Aim: find the share of Zn replaced by Hg at which ZnS (zinc blende) has a bulk modulus of 60.66 GPa, within 0.90 GPa. Method: PBEsol, run in VASP. Calculations are limited to 0, 25, 50, 75 and 100 %.

Starting at 0 %, the value comes out at 79.17 GPa. Since the first run sat at the edge of the available settings and its value was too high, the remaining settings all lie on one side. Of these, 50 % is tried next and gives 69.05 GPa.

The last two runs, joined by a straight line, point to about 91 %. The run is made at 100 %, the nearest setting, and gives 60.26 GPa. The result is within the tolerance. The search is complete after three runs.